We look for the pressure that brings the volume per atom of NbC (rock salt) to 11.28 Å³ within 0.01 Å³, using PBE in CP2K. Runs are possible at 0, 2.5, 5 and 7.5 GPa, and at no other setting.

We start at 7.5 GPa and obtain 11.11 Å³. The current result is too low. We use the fact that pressure lowers the volume per atom and choose 5 GPa as the next setting. This run gives 11.20 Å³. Through the last two results, a straight line hits the target near 2.8 GPa. At 2.5 GPa, the nearest setting we can use, we get 11.28 Å³. The result meets the target 11.28 Å³ within the tolerance, and we stop here after three runs.